The task is to find, among 11 films with (0001) faces that contain oxygen, a crystal with an electron affinity of 3.61 eV, within 0.10 eV. Candidates are calculated one at a time with r2SCAN in VASP.

Previously calculated values of mean nearest-neighbour distance are as follows.

| candidate | crystal structure | film | mean nearest-neighbour distance (Å) |
|---|---|---|---|
| MgSiO3(0001) | R-3 | 18.3 Å | 1.807 |
| LaOF(0001) | R-3m | 6.7 Å | 2.425 |
| La2O3(0001) | P-3m1 | 18.1 Å | 2.431 |
| LuOF(0001) | R-3m | 18.6 Å | 2.265 |
| ScInO3(0001) | R-3 | 9.6 Å | 2.065 |
| ZnSnO3(0001) | R-3 | 9.4 Å | 1.978 |
| LuInO3(0001) | R-3 | 9.8 Å | 2.117 |
| GeO2(0001) | P3_221 | 9.5 Å | 1.737 |
| SiO2(0001) | P3_221 | 10.9 Å | 1.589 |
| SnO2(0001) | P3_221 | 10.4 Å | 1.941 |
| Pr2O3(0001) | P-3m1 | 5.9 Å | 2.374 |

Earlier results for films with (0001) faces that contain oxygen show that a larger mean nearest-neighbour distance mostly comes with a smaller electron affinity. This trend guides the choice of candidates.

1. Candidate 1 is LuOF(0001), and the result is 1.65 eV.
2. Too low. Moving to a smaller mean nearest-neighbour distance, the next candidate is ZnSnO3(0001) (1.978 Å), with a result of 4.33 eV.
3. Drawing a straight line through the two latest results gives a mean nearest-neighbour distance of roughly 2.055 Å. Among the candidates left, ScInO3(0001) (2.065 Å) is closest and gives 3.07 eV.

The search ends without a match. From the results so far and the rule that guided the search, the wanted crystal should have a mean nearest-neighbour distance between 1.978 Å and 2.065 Å, but none of the untried candidates lies in that interval. The closest result was that of ScInO3(0001), at 3.07 eV.